# Which biaxial strain in the (001) plane gives ZrTiN2O (Cc) the density we want

This search looks for the biaxial strain in the (001) plane that gives ZrTiN2O (Cc) a density of 5.162 g/cm³, within 0.008 g/cm³. All runs use PBE in the unnamed plane-wave code. Only a fixed set of settings is available for runs, namely -3, -2, -1 and 0 %.

We start at -3 % and get 5.312 g/cm³. The value so far is too high. Since stretching a crystal usually lowers its density, the next setting to try is -2 %, and it gives 5.262 g/cm³.

Drawing a straight line through the last two results puts the target near 0.0 %. We run the closest setting, 0 %, and get 5.158 g/cm³. The target of 5.162 g/cm³ is met within the tolerance, and the search ends here.